Here the task is to find which biaxial strain in the (001) plane gives V3B4 (Immm) a density of 5.492 g/cm³, within 0.010 g/cm³, and MACE-MPA-0 calculations in MACE 0.3.16 do the work. Keep in mind, though, that runs are possible at -1.6, -0.8, 0, +0.8 and +1.6 % and nowhere in between.

First we try −0.8 %. That gives 5.462 g/cm³.

The value so far is too low, and since stretching a crystal usually lowers its density, the next setting to try is −1.6 %, which gives 5.524 g/cm³. Neither neighbouring setting does the job. The result for −1.6 % and the one for −0.8 % bracket the target of 5.492 g/cm³, but both are outside the tolerance, so the search stops without a match. The nearer one is −0.8 %, at 5.462 g/cm³, and interpolating linearly between them puts the target at about −1.19 %.